Which of 8 crystals of the CsCl type has a density of 12.38 g/cm³, within 0.30 g/cm³? We calculate the density with rVV10 in the unnamed plane-wave code, one candidate at a time. We already have the mean atomic mass for all candidates. They are listed here.

<table>
<tr><th>candidate</th><th>mean atomic mass (u)</th></tr>
<tr><td>ScRh</td><td>73.9</td></tr>
<tr><td>YCu</td><td>76.2</td></tr>
<tr><td>YIn</td><td>101.9</td></tr>
<tr><td>MgAu</td><td>110.6</td></tr>
<tr><td>ZnAu</td><td>131.2</td></tr>
<tr><td>CdAu</td><td>154.7</td></tr>
<tr><td>MnAu</td><td>126.0</td></tr>
<tr><td>LiAu</td><td>102.0</td></tr>
</table>

We use a trend from earlier results. In crystals of the CsCl type, the density is mostly higher when the mean atomic mass is higher. We start with CdAu. The result is 12.95 g/cm³. Too high. We move to a lower mean atomic mass and pick MnAu, whose mean atomic mass is 126.0 u. This gives 12.42 g/cm³. That matches the target. The search stops here.